Goal: the biaxial strain in the (001) plane that brings the density of CdAs2 (I4_122) to 5.82 g/cm³, within 0.01 g/cm³. Each run is a calculation with PBEsol in GPAW. Runs are possible only at the following settings: 0, +1, +2 and +3 %.

At 0 % the result is 5.92 g/cm³. So far the result is too high. It is known that stretching a crystal usually lowers its density. That points to +2 % as the next setting, and it gives 5.78 g/cm³. A straight line through the last two runs reaches the target at about +1.4 %. The nearest available setting is +1 %, which gives 5.85 g/cm³. Result: no suitable setting. +1 % and +2 % are adjacent, and the target of 5.82 g/cm³ falls between their values, though neither is within the tolerance. Of the two, +1 % is closer, giving 5.85 g/cm³. Linear interpolation suggests the target would be met at about +1.4 %.